Target: a volume per atom of 24.242 Å³ for GaInBi2S6 (P-6m2), within 0.020 Å³, to be reached by adjusting the strain along [0001] under uniaxial stress. Runs use PBEsol in VASP 6.6.1. Possible settings: -3, -1.5, 0, +1.5 and +3 % only.

First run at 0 % gives 24.329 Å³.

Current result too high, and stretching a crystal usually gives it more volume, so the search moves to −1.5 %. Result: 24.248 Å³.

Close enough to 24.242 Å³, and the search stops here.